Adjustment of the volume per atom of Pt4Si3Ge3 (P-6m2) through the strain along [11-20] under uniaxial stress

Runs at different values of the strain along [11-20] under uniaxial stress were performed with PBE in SIESTA in order to bring the volume per atom of Pt4Si3Ge3 (P-6m2) to 17.68 Å³, within 0.01 Å³. The set of settings for which runs are possible is limited to 0, +1, +2 and +3 %.

A first run at 0 % gives 17.63 Å³. The last value was found to be too low. This points to the side of +1 %, because stretching a crystal usually gives it more volume, and a value of 17.65 Å³ was obtained with that setting.

The change moved the result towards the target without reaching it, so the setting is advanced further to +2 %. This gives 17.68 Å³. This result meets the target within the tolerance. The search was accordingly concluded, three runs having been made in all.